# Finding the biaxial strain in its plane that gives Ti2Te3S (single layer) a wanted density of states near the Fermi level

At which biaxial strain in its plane does the density of states near the Fermi level of Ti2Te3S (single layer) reach 0.579 states/eV per atom, within 0.007 states/eV per atom? We answer this with PBE calculations in FLEUR. The structures themselves were relaxed with PBEsol, not with the method used for the values. Keep in mind that runs can be done at -3, -1.5, 0 and +1.5 % and nowhere in between.

The first run, at 0 %, gives 0.624 states/eV per atom. This is above the target, but one point does not give a direction. A second run at -1.5 % gives 0.660 states/eV per atom.

A linear estimate from the last two runs points to about +1.9 %, so we run at +1.5 %, the closest setting, and get 0.574 states/eV per atom. That is close enough to the target of 0.579 states/eV per atom, and we are done after three runs.